Among 9 point defects in crystals that contain arsenic, we look for one whose maximum gap near the Fermi level equals 1.820 eV, within 0.060 eV, calculating one candidate after another with HSE06 in VASP 6.6.1.

The table below collects the change in volume per atom of the candidates from earlier calculations.

| candidate | crystal structure | defect | change in volume (%) |
|---|---|---|---|
| AlInAs2 | P3m1 | Mg-doped, cell of 36 atoms | 0.662 |
| AlCdAsSe | R3m | Hg-doped, cell of 28 atoms | 1.795 |
| AlAs | zinc blende | 6.25% Bi | 2.018 |
| Ba2MgAs2 | Cmc2_1 | Sr-doped, cell of 30 atoms | −0.932 |
| InAs | zinc blende | 12.5% Nb | −1.141 |
| Mg2Si2AsP3 | C2 | Bi-doped, cell of 64 atoms | 0.971 |
| CaCuAs | P6_3/mmc | Ge-doped, cell of 24 atoms | 0.593 |
| Li2Mg2BiAs | P-4m2 | 25% Sn | −0.419 |
| CdGeAs2 | I-42d | Al-doped, cell of 40 atoms | −0.062 |

For point defects in crystals that contain arsenic, earlier results indicate that the change in volume per atom and the maximum gap near the Fermi level mostly rise together. The search therefore picks candidates by their change in volume per atom. We start with Ge-doped CaCuAs, which gives 0.320 eV. This is too low, so the next candidate has a larger change in volume per atom: AlAs with 6.25% Bi, at 2.018 %. It gives 1.792 eV. This crystal is the one the search looks for, so the search ends here.